**A target band gap among crystals of four elements**

Which of 15 crystals of four elements has a band gap of 2.75 eV, within 0.20 eV? We calculate the band gap for one candidate at a time with revTPSS in VASP 6.6.1.

From earlier calculations, the candidates have these mean nearest-neighbour distances:

| candidate | mean nearest-neighbour distance (Å) |
|---|---|
| ZrTiCN (P4/mmm) | 2.218 |
| RbLiSO (P3m1) | 2.127 |
| Ba2ZrTiO6 (P4/mmm) | 2.187 |
| Ca2MgP2O8 (R-3m) | 1.696 |
| Cs2YAgCl6 (Fm-3m) | 2.879 |
| Li2TaAsO6 (R-3) | 1.885 |
| ZrHf2TiO8 (I-42m) | 1.985 |
| Hf2SiSnO8 (I-4m2) | 1.851 |
| Pb6Te2Se3S (Cm) | 3.003 |
| Sr2NbAlO6 (Fm-3m) | 2.094 |
| K2CdSe2O6 (R-3m) | 1.981 |
| TaCo3Ru3W (P4mm) | 2.575 |
| TiNbMoN3 (P3m1) | 2.142 |
| SrZrAl2O6 (P4/mmm) | 1.986 |
| K2TaNbO6 (Fm-3m) | 2.172 |

In crystals of four elements, a larger mean nearest-neighbour distance tends to come with a smaller band gap. Earlier results show this, and it steers the next pick.

We start with Hf2SiSnO8, which gives 3.44 eV. The value is too high. Next comes SrZrAl2O6, whose mean nearest-neighbour distance is larger, at 1.986 Å. It gives 1.76 eV. Assuming a straight line through the last two results, the target lies at a mean nearest-neighbour distance of about 1.906 Å. We pick Li2TaAsO6, whose mean nearest-neighbour distance of 1.885 Å is closest, and get 2.86 eV. This is the crystal we looked for.